Sought: which of 8 crystals of space group Cm has a mean nearest-neighbour distance of 2.52 Å, within 0.03 Å. The mean nearest-neighbour distance is calculated with PBE in GPAW, one candidate at a time. The mean atomic mass of each candidate is already known and is listed below.

| candidate | mean atomic mass (u) |
|---|---|
| Si6Ge5Sn | 54.20 |
| Cd5Pb3Te8 | 137.78 |
| Hf2TaVC2 | 102.15 |
| Ge2Bi2Te5 | 133.47 |
| Al5InP6 | 36.30 |
| AlGa3In2Sb6 | 99.70 |
| Hf2Si3GeN8 | 44.71 |
| Be6Te5Se | 64.25 |

Previous results for crystals of space group Cm indicate that a higher mean atomic mass mostly comes with a larger mean nearest-neighbour distance. Candidates were chosen with this in mind.

1. The search starts with Ge2Bi2Te5, for which a mean nearest-neighbour distance of 2.88 Å is obtained.
2. Since the last value exceeds the target, a candidate with a lower mean atomic mass is chosen. AlGa3In2Sb6 (99.70 u) gives 2.71 Å.
3. Linear estimate: a mean atomic mass of about 61.96 u. Nearest remaining candidate: Be6Te5Se, at 64.25 u. Result: 2.37 Å.

The search ends without a match. From the results so far and the rule of the search, the wanted crystal should have a mean atomic mass between 64.25 u and 99.70 u, but none of the untried candidates falls in that range. The closest result was that of Be6Te5Se, at 2.37 Å.